The aim here is to find the biaxial strain in the (111) plane at which the band gap of LiF (rock salt) equals 8.63 eV to within 0.03 eV. The calculations use PBEsol as implemented in PySCF 2.15.1. Calculations are available only at -2, -1, 0, +1 and +2 %.

The initial run is made at 0 % and gives 9.01 eV. The value exceeds the target, but one run alone does not reveal the direction to go. A second run at −2 % gives 9.24 eV. The last step went in the wrong direction, so the next run is made on the other side, at +1 %. It gives 8.82 eV. From a linear estimate through the last two points, the target lies at about +2.4 %. The next run therefore uses +2 % and gives 8.64 eV. The result is close enough to 8.63 eV to lie within the tolerance, so the search stops here.